Which of 9 crystals that contain sulfur has a minimum direct gap of 1.927 eV, within 0.070 eV? To answer this, PBE calculations in VASP 6.6.1 were run for one candidate at a time. Before these calculations, the structures were relaxed with r2SCAN.

The mean atomic mass of each candidate was already known and is listed below.

```
candidate     structure  mean atomic mass (u)
GaCuS2            I-42d                 49.35
Li4Cd2GeSnS8         Pm                 43.77
HgSO4            Pmn2_1                 49.44
ZnAg2SnS4           I-4                 66.01
Li5PS4Cl2          Amm2                 22.07
AlCuS2            I-42d                 38.66
NaMgAlS3           C2/c                 28.41
ZrSO             P4/nmm                 46.43
Zn6TeSe3S2           P2                 68.41
```

Earlier data on crystals that contain sulfur linked a higher mean atomic mass with a smaller minimum direct gap in most cases. This relation, limited to crystals that contain sulfur, directed the search.

The search began with Li4Cd2GeSnS8, which gave 2.182 eV. Too high. A higher mean atomic mass was sought, and HgSO4, at 49.44 u, gave 1.910 eV. With this result inside the tolerance, the crystal was identified and no further candidates were examined. The search used two runs.